The strain along [0001] under uniaxial stress is sought at which the volume per atom of AlGa2InSb4 (R3m) comes to 31.77 Å³, within 0.03 Å³. The volume per atom is calculated with SevenNet-0 in SevenNet 0.13.0. Restriction: the setting is limited to -3, -1.5, 0, +1.5 and +3 %.

First run, at 0 %: 31.71 Å³. The value is too low. Given that stretching a crystal usually gives it more volume, the appropriate next setting is +3 %. The run with +3 % gives 32.05 Å³. Between 0 % and +3 % the result crosses the target. Run at +1.5 %: 31.87 Å³. No setting meets the target. The neighbouring settings 0 % and +1.5 % give results on either side of 31.77 Å³, but neither lies within the tolerance. The closer is 0 %, with 31.71 Å³. Linear interpolation between the two results reaches the target at about +0.6 %.